### Screening crystals that contain indium by band gap: a guide for beginners

Here we search among 11 crystals that contain indium for a crystal with a band gap of 0.528 eV, give or take 0.020 eV. Each candidate is calculated separately with LDA in PySCF 2.15.1. The geometry of each crystal was taken from a previous relaxation, which used PBE+D3(BJ) as its method. Before calculating anything, we collect the known mean atomic mass of every candidate in a table.

| candidate | structure | mean atomic mass (u) |
|---|---|---|
| In2Se3 | P3m1 | 93.3 |
| InHgSeS | P-6m2 | 106.6 |
| AlInAg2Cl8 | P-1 | 53.4 |
| InTeCl | P6_3mc | 92.6 |
| Ga3InSe4 | P3m1 | 80.0 |
| In3SbSe4S2 | Cm | 84.6 |
| InSbTe3 | R3m | 123.9 |
| InSbTe2Se | R3m | 114.2 |
| InTe | P6_3/mmc | 121.2 |
| In2BiSbTe6 | Cm | 132.6 |
| In2SeS | P-6m2 | 85.2 |

We can let earlier results guide the search. Among crystals that contain indium, those with a higher mean atomic mass have mostly shown a smaller band gap.

To get started, we calculate InSbTe3 and obtain 0.000 eV.

That falls short of the target, so we move to a lower mean atomic mass and calculate InTeCl (92.6 u). The result is 0.527 eV.

So this is the crystal we were looking for, with a result close enough to 0.528 eV. The search took two runs.